Which of 13 crystals that contain cadmium has an electronic permittivity of 4.4, within 0.1? The electronic permittivity is calculated with r2SCAN in the unnamed code, one candidate at a time.

For reference, the minimum direct gap of each candidate, known from previous calculations, is tabulated here.

```json
[
  {"candidate": "Be2Cd2Te3Se (C2)", "minimum direct gap (eV)": 2.02},
  {"candidate": "CdSiO3 (R-3)", "minimum direct gap (eV)": 3.25},
  {"candidate": "CdS (R3m)", "minimum direct gap (eV)": 1.58},
  {"candidate": "Cd2SiGeO6 (R3)", "minimum direct gap (eV)": 2.84},
  {"candidate": "ZnCd3Se2S2 (Cmm2)", "minimum direct gap (eV)": 1.36},
  {"candidate": "MgCdTe2 (P3m1)", "minimum direct gap (eV)": 1.84},
  {"candidate": "CaMg2ZnCd2S6 (Cm)", "minimum direct gap (eV)": 2.64},
  {"candidate": "CdCN2 (R-3m)", "minimum direct gap (eV)": 2.79},
  {"candidate": "BeCd3S4 (I-42m)", "minimum direct gap (eV)": 2.15},
  {"candidate": "Zn3CdSeS3 (Cm)", "minimum direct gap (eV)": 2.08},
  {"candidate": "Zn3CdS4 (P-43m)", "minimum direct gap (eV)": 2.30},
  {"candidate": "Zn5CdTe6 (P31m)", "minimum direct gap (eV)": 1.65},
  {"candidate": "CdSnO3 (R-3)", "minimum direct gap (eV)": 1.90}
]
```

Earlier results for crystals that contain cadmium show that those with a larger minimum direct gap mostly have a lower electronic permittivity. This trend, which holds for crystals that contain cadmium, was used to guide the choice.

The search begins with Zn3CdS4, which gives 5.5.

This is too high, so a crystal with a larger minimum direct gap is taken next: CdCN2, with 2.79 eV. It gives 4.1.

By the linear estimate, the minimum direct gap should be about 2.68 eV. Nearest among the remaining crystals: CaMg2ZnCd2S6, 2.64 eV, giving 4.5.

Target reached by CaMg2ZnCd2S6 (4.5). The search ends after three runs.